Adjusting biaxial strain in the (010) plane to reach a chosen mean nearest-neighbour distance in CrMoSb4 (P2)

The question is at which biaxial strain in the (010) plane the mean nearest-neighbour distance of CrMoSb4 (P2) comes to 2.693 Å, within 0.003 Å. The runs use PBE in VASP 6.6.1. Calculations can be done at -3, -2, -1 and 0 % and at no other setting.

The search starts at 0 %. The result is 2.728 Å.

The value is too high. We know that stretching a crystal usually moves its atoms apart. So we move to -2 %. The result is 2.692 Å.

This is within the tolerance. The search ends.